This section searches 12 crystals of space group Imm2 for one whose net spin moment per atom equals 1.266 μB, allowing a deviation of 0.070 μB. Each candidate is calculated separately in SIESTA with PBE.

Earlier calculations provide the density of states near the Fermi level for every candidate. These values are collected below.

| candidate | DOS within 0.2 eV of the Fermi level (states/eV per atom) |
|---|---|
| TiNbVN3 | 0.5 |
| MnCoRu2 | 1.2 |
| MnFe2Co | 1.0 |
| ZrHfCr3N5 | 0.3 |
| Fe2CoNi | 1.0 |
| FeNiPt | 0.8 |
| ZrTi2TaVN5 | 0.5 |
| BeCo2O3 | 0.8 |
| Co3NiCu | 1.0 |
| ZrNb2Cr2N5 | 0.4 |
| Zn2CoTe3 | 0.3 |
| Zn2CrTe3 | 0.4 |

In selecting candidates, use is made of the observation, based on earlier results for crystals of space group Imm2, that a higher density of states near the Fermi level is mostly associated with a larger net spin moment per atom.

The calculation for ZrNb2Cr2N5, taken first, gives 0.522 μB. Since the result falls short of the target, the next candidate is chosen with a higher density of states near the Fermi level. This is FeNiPt, with a density of states near the Fermi level of 0.8 states/eV per atom, and its calculation yields 1.275 μB. With this result, the crystal sought has been found, the target of 1.266 μB having been met after two runs.